### Mean nearest-neighbour distance of SiGe (I-4m2) as a function of biaxial strain in the (001) plane

The search described here concerns the biaxial strain in the (001) plane at which the mean nearest-neighbour distance of SiGe (I-4m2) attains 2.3818 Å, allowing a deviation of 0.0010 Å. It relies on calculations with Tersoff, run in LAMMPS. The set of permitted settings comprises -2.4, -1.6, -0.8 and 0 % and nothing beyond these.

The first run, at 0 %, gives 2.3892 Å. The result so far is too high. The relation that stretching a crystal usually moves its atoms apart determines the side on which the search continues, and the calculation at -1.6 % yields 2.3753 Å. A linear estimate based on the last two results places the target near -0.85 %. The run is therefore made at -0.8 %, the closest available setting, and yields 2.3821 Å. This agrees with the target within the tolerance, so no further calculation is required.